**Screening crystals that contain hafnium by Debye temperature**

The question was which of 12 crystals that contain hafnium has a Debye temperature of 588.80 K, to within 9.00 K. I calculated the Debye temperature for one candidate at a time with PET-OMat-S in UPET 0.3.1. Here are the candidates with their mean atomic mass, which we already know:

| candidate | structure | mean atomic mass (u) |
|---|---|---|
| Zr3HfO8 | C222 | 48.35 |
| Hf4Al2CN | P-3m1 | 99.24 |
| ZrHf3CN3 | R3m | 85.09 |
| HfTa2N3 | P2/m | 97.07 |
| ZrHf4Ti2IrSi8 | Pm | 82.36 |
| Zr2Hf2C3N | R-3m | 73.68 |
| ZrHfSiGe | P2_1/m | 92.61 |
| HfNbAlC | P-3m1 | 77.60 |
| HfCrC | P3m1 | 80.83 |
| HfTi2Te3 | P-62c | 109.50 |
| ZrHfTaN3 | P-3m1 | 82.11 |
| Zr3HfAl4N8 | P-3m1 | 42.01 |

Past results for crystals that contain hafnium show the mean atomic mass and Debye temperature moving in opposite directions for the most part, with a higher mean atomic mass generally meaning a lower Debye temperature. That shaped the order of the search. The search began with ZrHf3CN3, giving 509.50 K. Too low, so I moved to a crystal with a lower mean atomic mass, namely Zr2Hf2C3N (73.68 u), which gave 584.99 K. This crystal fits the target, so no further candidates needed checking.